Using PET-OMAD-S in UPET 0.3.1, I searched for the strain along [110] under uniaxial stress at which GaP (zinc blende) has a volume per atom of 20.20 Å³, within 0.03 Å³. Settings other than 0, +1.5, +3 and +4.5 % could not be run, so only those values are covered.

At +1.5 %, the first calculation comes out at 20.25 Å³. So far the result is too high, and stretching a crystal usually gives it more volume. That points to 0 %, and running it gave 20.10 Å³. The search ends without a match. Results for 0 % and +1.5 % bracket 20.20 Å³, yet both miss the tolerance. Of the two, +1.5 % is closer (20.25 Å³). A linear estimate puts the target at about +1.0 %.